Problem: find the share of Si replaced by Al for which the calculated distance to the site's neighbours of HfTiSi4 (Amm2) lies within 0.0020 Å of 2.6653 Å. Method: PET-OMAD-S, in UPET. Only the following settings are available for runs: 0, 5, 12.5 and 25 %.

We begin at 12.5 % and obtain 2.6688 Å. The first value lies above the target. To learn which way to move, we add a run at 25 %, giving 2.6790 Å. From a straight line through the last two points we estimate 8.2 %. The closest setting available is 5 %, giving 2.6640 Å. This is within the tolerance, so 5 % is our answer, with a value of 2.6640 Å after three runs.